Al3GaO6 (R3): determination of the shear strain between [1-100] and [11-20] required for a specified band gap

The task is to find the shear strain between [1-100] and [11-20] at which the band gap of Al3GaO6 (R3) reaches 4.535 eV, to within 0.008 eV. Calculations with PBE in Quantum ESPRESSO 7.5 are used to answer it. Only the settings 0, +2.25, +4.5 and +6.75 % are available for calculation.

A first calculation at 0 % yields 4.567 eV. Because the first setting was at the edge of the range and its value was too high, the remaining settings all lie in one direction. +2.25 % follows and returns 4.533 eV. The value falls within tolerance, which concludes the search after two runs. Interpolated between runs, the setting for exactly 4.535 eV is approximately +2.12 %.